**Screening crystals of space group P4/mmm for a chosen shear modulus**

The question is which of 15 crystals of space group P4/mmm has a shear modulus of 69 GPa. A tolerance of 7 GPa is allowed. Each candidate is calculated one at a time with PBE in the unnamed code. Earlier calculations give the mean nearest-neighbour distance of each candidate. The table lists these values.

```
candidate,mean nearest-neighbour distance (Å)
TiAlC2,2.15
Pt2SiGe,2.72
TaWC2,2.21
CaMgZr2P4,2.69
ReWO6,1.89
HfWC2,2.24
ZnFe2Co,2.56
Sc2CN,2.30
Al2CoRh,2.52
Na2LiTlTe3,3.07
LiZnPt2,2.60
ZnAgPt2,2.71
LiZnCu2,2.61
K2TaBiO6,2.20
FeCo2Ni,2.50
```

For crystals of space group P4/mmm, mean nearest-neighbour distances and shear moduli mostly move in opposite directions in earlier results. So a larger mean nearest-neighbour distance points to a lower shear modulus. The choice follows this rule.

The first calculation is for K2TaBiO6. It yields 91 GPa.

This is too high. So a crystal with a larger mean nearest-neighbour distance comes next. That is Sc2CN, with a mean nearest-neighbour distance of 2.30 Å. It gives 111 GPa.

The value for Sc2CN moved further from the target. The tendency with mean nearest-neighbour distance does not hold here. The search proceeds. Since the value is too high, I choose a crystal with a larger mean nearest-neighbour distance, namely Al2CoRh at 2.52 Å. Its result is 107 GPa.

The result lies above the target. So we move to a larger mean nearest-neighbour distance. ZnAgPt2, with 2.71 Å, gives 50 GPa.

The value is too low. We choose LiZnCu2, whose mean nearest-neighbour distance is smaller, at 2.61 Å. It returns 35 GPa.

LiZnCu2 did not behave as expected. Its value moved away from the target. The mean nearest-neighbour distance alone does not decide the result. We continue. Since the value is below the target, the search moves to a crystal with a smaller mean nearest-neighbour distance, namely ZnFe2Co (2.56 Å), which gives 69 GPa.

This crystal meets the target of 69 GPa. The search stops here.